## The lattice parameter a of Zn3P2 (Pn-3m) as a function of pressure, with a search for a target value

Using PBE in GPAW 26.7.0, I searched for the pressure that gives Zn3P2 (Pn-3m) a lattice parameter a of 5.6110 Å, within 0.0100 Å. The available settings are 0, 4, 8 and 12 GPa, and I have no runs between them.

The run at 0 GPa comes first and gives 5.7049 Å. Because pressure usually shortens the lattice parameters and the current value is too high, the next setting to try is 8 GPa. It gives 5.5358 Å. A straight line through the last two runs reaches the target at about 4.4 GPa. The nearest available setting is 4 GPa, which gives 5.6111 Å. This result is within the tolerance, which ends the search after three runs.

I collect the runs from this section in the following table, in chronological order.

| pressure (GPa) | a (Å) |
|---|---|
| 0 | 5.7049 |
| 8 | 5.5358 |
| 4 | 5.6111 |